# Which of the films with (100) faces that contain phosphorus has the wanted ionisation energy

Which of 13 films with (100) faces that contain phosphorus gives an ionisation energy of 4.96 eV? We accept results within 0.08 eV. Calculations use LDA in CP2K, one candidate at a time. The crystal structures were relaxed beforehand with PBEsol.

For each candidate, the band gap is known from earlier calculations. The table lists these values.

| candidate | crystal structure | film | band gap (eV) |
|---|---|---|---|
| La5As4P(100) | Immm | 4.3 Å | 0.801 |
| Al2Ga2SbP2Cl3(100) | – | 10 Å, Sb at the surface | 1.225 |
| Zn2GaPN4(100) | I-4 | 8.9 Å | 0.716 |
| Al2Ga2AsP2Cl3(100) | – | 10 Å, As at the surface | 1.216 |
| GaInP2(100) | Pmn2_1 | 6.0 Å | 1.051 |
| Al2Ga2P3Cl3(100) | – | 10 Å, P at the surface | 1.196 |
| Al4GaP5(100) | Imm2 | 7.7 Å | 1.325 |
| Al4InAs2P3(100) | Imm2 | 4.0 Å | 1.776 |
| Al2Ga2P2NCl3(100) | – | 10 Å, N at the surface | 2.010 |
| In3SbP2(100) | I-4m2 | 4.3 Å | 0.957 |
| Al5As4P(100) | I-4 | 13.4 Å | 0.378 |
| NaLaCd4P4(100) | P2/m | 7.0 Å | 0.881 |
| Ga3Bi2P(100) | Imm2 | 8.5 Å | 0.579 |

Among films with (100) faces that contain phosphorus, a larger band gap mostly goes with a higher ionisation energy. This comes from earlier results. It helps us pick the next candidate.

We start with Al2Ga2AsP2Cl3(100). The result is 5.47 eV. Since the value is too high, we look for a smaller band gap. In3SbP2(100) has 0.957 eV. It gives 4.92 eV. This crystal meets the target of 4.96 eV within the tolerance. We stop here, after two runs.